## The work function of MgAu (CsCl type) as a function of the thickness of a film with (110) faces

At which thickness of a film with (110) faces does the work function of MgAu (CsCl type) reach 4.169 eV, within 0.010 eV? We answer this with a series of PBEsol calculations in VASP. Runs were possible at 4.6, 6.9, 9.2 and 11.5 Å and at no other settings, which limits the question to these points.

We begin at 4.6 Å, which yields 3.937 eV. With the first run at a limit of the range and its value too low, the search could move in one direction only. It turned next to 6.9 Å, and the result was 4.082 eV. The previous step moved toward the target without reaching it, so we continue to 11.5 Å, which yields 4.169 eV. That is close enough to the target of 4.169 eV, and the search is complete after three runs.

Taken together, the runs form the sequence shown in the table below, from first to last.

| thickness (Å) | work function (eV) |
|---|---|
| 4.6 | 3.937 |
| 6.9 | 4.082 |
| 11.5 | 4.169 |